Finding the strain along [11-20] under uniaxial stress at which AlGa2N3 (P3m1) reached the density we wanted

We used SIESTA with PW91 to work out which strain along [11-20] under uniaxial stress gave AlGa2N3 (P3m1) a density of 5.07 g/cm³, allowing 0.01 g/cm³ either way. Only the settings -1.5, 0, +1.5 and +3 % are admissible for the calculations.

At 0 %, the starting point, the calculation gave 5.03 g/cm³. At this point the value was too low. We knew that stretching a crystal usually lowers its density, so we moved to -1.5 %, which gave 5.07 g/cm³. That was within the tolerance, so we stopped there.